# Finding the uniaxial strain along x that gives ZnF2 (rutile) its target pressure

At which uniaxial strain along x does the pressure of ZnF2 (rutile) hit 3.1 GPa, within 0.1 GPa? We find out by running PBEsol calculations in the unnamed plane-wave code. The settings available for runs are -3, -2.4, -1.8, -1.2 and −0.6 %, and only those.

The first run, at −0.6 %, gives 0.6 GPa. So far the result is too low. We know that stretching a crystal lowers the pressure in it, so that points to −1.8 % as the next setting. It gives 1.9 GPa. From the last two runs, a linear estimate lands at about −2.91 %. The closest setting we can use is −3 %. Result: 3.1 GPa. The search ends here, since this is within the tolerance. Total: three runs.

The table below lists every run from this memo in the order it was carried out.

| strain (%) | pressure (GPa) |
|---|---|
| −0.6 | 0.6 |
| −1.8 | 1.9 |
| −3 | 3.1 |